### Matching a set density within crystals that contain strontium

To find which of 10 crystals that contain strontium reaches a density of 5.2 g/cm³ within 0.1 g/cm³, the density is calculated for one candidate after another with rigid-ion Morse in LAMMPS. The following table gives the known mean atomic mass of every candidate.

| candidate | structure | mean atomic mass (u) |
|---|---|---|
| BaSrTi2O6 | R-3m | 42 |
| SrCaTi2O6 | Cmmm | 32 |
| Sr4GeSnO8 | C2/m | 48 |
| Sr3ZrSn2O9 | P4/mmm | 49 |
| SrTiO3 | cubic perovskite | 37 |
| SrZrAl2O6 | P4/mmm | 33 |
| BaSrTi2O6 | Fm-3m | 42 |
| SrZnSn2O6 | P4/mmm | 49 |
| SrCaZrTiO6 | F-43m | 36 |
| SrTiAl2O6 | Imm2 | 29 |

The choice follows a trend seen in earlier results for crystals that contain strontium: where the mean atomic mass is higher, the density is mostly higher.

1. For Sr3ZrSn2O9, the first candidate, the density comes out as 5.9 g/cm³.
2. To bring the value down, BaSrTi2O6 (R-3m) is taken next, with a lower mean atomic mass of 42 u. It gives 5.6 g/cm³.
3. The straight line through the last two results reaches the target at a mean atomic mass of about 33 u, and SrZrAl2O6 (33 u) is closest among those left. It gives 5.4 g/cm³.
4. The value is above the target, so SrTiAl2O6 comes next. Its mean atomic mass, 29 u, is lower, and its result is 4.5 g/cm³.
5. A straight line through the last two results puts the target at a mean atomic mass of about 32 u. Of the remaining candidates, SrCaTi2O6 comes nearest, with 32 u. It gives 4.5 g/cm³.

After five runs, no match was found. The results so far and the rule that guided the search place the wanted mean atomic mass between 32 u and 33 u, and no untried candidate falls in that range. The closest result was that of SrZrAl2O6, at 5.4 g/cm³.